To find the biaxial strain in the (010) plane that brings the minimum direct gap of Cd4SiGeO8 (P2/m) to 1.426 eV within 0.030 eV, runs with MGGAC in VASP 6.6.1 are made at several settings. Structural relaxation preceded these calculations and was done with HSE06. Runs could be performed at 0, +0.8, +1.6 and +2.4 % and at no other settings.

The first run, at 0 %, gives 1.711 eV. With the first run placed at the extreme end of the range and its result too high, the search could only move in one direction. +0.8 % was therefore tried next, giving 1.595 eV.

A straight line through the last two runs reaches the target at about +1.97 %. The nearest available setting is +1.6 %, which gives 1.471 eV. Further along, at +2.4 %, the value becomes 1.345 eV, the previous step having been too short. The search therefore ends without a match. Its closest result is 1.471 eV, obtained with +1.6 %. The target of 1.426 eV lies between the results for +1.6 % and +2.4 %, and a straight line through them would reach it at roughly +1.89 %.